Screening crystals that contain oxygen by band gap: a guide for beginners

This search asks which of 9 crystals that contain oxygen reaches a band gap of 1.010 eV, with a tolerance of 0.100 eV. The calculations use HSE06@PBE in GPAW 26.7.0 and treat the candidates one by one. The structures used here were not relaxed with the same method but had been relaxed beforehand with r2SCAN. Before calculating anything, we collect the known mean atomic mass of every candidate in a table.

```
candidate  structure  mean atomic mass (u)
LiInO2      I4_1/amd                    38
LiHC2O2          P-1                    11
BaMgSe2O7       Ama2                    39
RbLaTa2O7     P4/mmm                    63
MgZn2CdO4       P3m1                    41
ZnAg2SiO4         Pc                    47
Mg2ZrPbO6      Fm-3m                    44
SrPbO3          Imma                    69
SiGeSO3           P1                    30
```

Earlier work on crystals that contain oxygen shows a trend that helps here, since a higher mean atomic mass tends to come with a smaller band gap. Following this trend, we can pick the next candidate more sensibly. A first calculation for LiHC2O2 gives 4.617 eV. This is too high, so we next try a crystal with a higher mean atomic mass: RbLaTa2O7, whose mean atomic mass is 63 u. It gives 4.112 eV. To bring the value down toward the target, we pick a crystal with a higher mean atomic mass, namely SrPbO3 with 69 u. It yields 1.015 eV. Since this result falls within the tolerance, we have found the crystal that matches 1.010 eV, after three runs.